# Sc2GeTe3Se (Imm2): the biaxial strain in the (001) plane required for a given mean nearest-neighbour distance

The question was at which biaxial strain in the (001) plane the mean nearest-neighbour distance of Sc2GeTe3Se (Imm2) reaches 2.7794 Å, within 0.0020 Å. It was answered by calculations with PBE in GPAW. The answer has to be looked for among -3.6, -2.4, -1.2 and 0 %, since runs are possible at these settings only.

First, a run at -3.6 % was made, giving 2.7328 Å. The run so far gave a value that is too low, and stretching a crystal usually moves its atoms apart. This points towards -1.2 %, which was run next and gave 2.7689 Å. A straight line through the last two results gives about -0.5 % for the target. The nearest available setting is 0 %, which gave 2.7799 Å. This agrees with the target of 2.7794 Å within the tolerance. In total, three runs were made.